Problem: which of 13 crystals of two elements has a volume per atom of 6.24 Å³, within 0.80 Å³? I calculate the volume per atom with PBEsol in VASP 6.6.1, one candidate at a time. The table lists the mean atomic mass, which I already have for all candidates.

| candidate | mean atomic mass (u) |
|---|---|
| Zr5Al4 (P6_3/mcm) | 62.67 |
| MnPd (CsCl type) | 80.68 |
| BeH2 (P-1) | 3.68 |
| InSb (I-4m2) | 118.29 |
| BaS (NiAs type) | 84.70 |
| NaF (rock salt) | 20.99 |
| MgTl (CsCl type) | 114.34 |
| TiB (Cmcm) | 29.34 |
| NiSi3 (Fm-3m) | 35.74 |
| InSe (P6_3/mmc) | 96.90 |
| NaH (P6_3/mmc) | 12.00 |
| Hf3Si2 (P4/mbm) | 118.33 |
| Co2Si (P6_3/mmc) | 48.65 |

I choose using a trend from earlier results for crystals of two elements: where the mean atomic mass is higher, the volume per atom is mostly larger as well. The first candidate is TiB. Its volume per atom is 10.39 Å³. The result is above the target. Next I try NaH, whose mean atomic mass is lower (12.00 u), and obtain 16.33 Å³. The result for NaH moved away from the target, against the rule of thumb. So the mean atomic mass is not all that counts, and I continue the search. To bring the value down I need a lower mean atomic mass, so I calculate BeH2 (3.68 u) and find 5.84 Å³. That matches the target of 6.24 Å³ within the tolerance, so I stop here.